Looking for the right elastic constant C33 among crystals that contain niobium

Which of these 11 crystals that contain niobium has an elastic constant C33 of 302.4 GPa, within 10.0 GPa? We find out by calculating elastic constant C33 for one candidate after another with PET-OMAD-S in UPET 0.3.1. For each candidate, the volume per atom is already known from earlier calculations, as shown in the table.

| candidate | structure | volume per atom (Å³) |
|---|---|---|
| TaNbW2 | P4/mmm | 16.529 |
| NbSiGeC | P3m1 | 16.121 |
| Nb2WMo2 | R-3m | 16.221 |
| NbAl2Ru3 | P4/mmm | 13.975 |
| Zr2Nb4C3 | P-3m1 | 14.685 |
| Zr2Nb2CN3 | P4mm | 11.325 |
| NbNi3 | I4/mmm | 11.911 |
| Nb3C2 | P4/mbm | 11.805 |
| NbWSi4 | P4/mmm | 13.879 |
| Ta2Nb3As5 | R-3m | 17.927 |
| NbVCN | P3m1 | 9.842 |

Looking at earlier results for crystals that contain niobium, we see that a larger volume per atom usually comes with a lower elastic constant C33. That tells us where to look.

We begin with NbVCN and get an elastic constant C33 of 687.8 GPa.

Too high. Next is TaNbW2, whose volume per atom is larger at 16.529 Å³, and it gives 307.3 GPa.

So this is the crystal we were looking for.